# The pressure at which BaMgSe2 (R-3m) attains a given lattice parameter c

Calculations with PBEsol in GPAW serve to find the pressure at which the lattice parameter c of BaMgSe2 (R-3m) equals 20.270 Å within 0.030 Å. Runs could be performed at 0, 2, 4 and 6 GPa and at no other settings.

A first calculation at 0 GPa gives 20.829 Å. The result is too high, and because pressure usually shortens the lattice parameters, the search moves to 4 GPa, where the value is 20.433 Å. Drawn through the last two runs, a straight line meets the target at about 5.6 GPa. The next run is at 6 GPa, the nearest setting, and gives 20.283 Å. The search thus ends after three runs, the target of 20.270 Å being met within the tolerance.